At what biaxial strain in the (001) plane does the mean nearest-neighbour distance of Mg6CuSn (Amm2) equal 2.943 Å to within 0.002 Å? This is determined by PBE calculations in VASP. Calculations are available only at the following settings: 0, +1, +2 and +3 %.

Starting at 0 %, the result is 2.929 Å. Present result: too low. Relevant relation: stretching a crystal usually moves its atoms apart. Next setting: +2 %. Result at +2 %: 2.960 Å. Assuming a straight line through the last two results, the target lies near +0.9 %. The run is made at the closest available setting, +1 %, and gives 2.943 Å. The tolerance is met, and no further runs are needed. The search took three runs.